We want to know at which biaxial strain in the (001) plane the volume per atom of WMoO5 (Amm2) comes to 13.8 Å³, allowing 0.1 Å³ either way. PBEsol calculations in VASP 6.6.1 will tell us. In this exercise, calculations are limited to 0, +1.2, +2.4 and +3.6 %.

The first run, at 0 %, gives 13.1 Å³. We move to +2.4 %, since the value so far is too low and stretching a crystal usually gives it more volume. This run gives 13.6 Å³. Drawing a straight line through the last two results, we expect the target at about +3.4 %. We run at the closest available setting, +3.6 %, and get 13.8 Å³. This lies within the tolerance of the target, so no further runs are needed.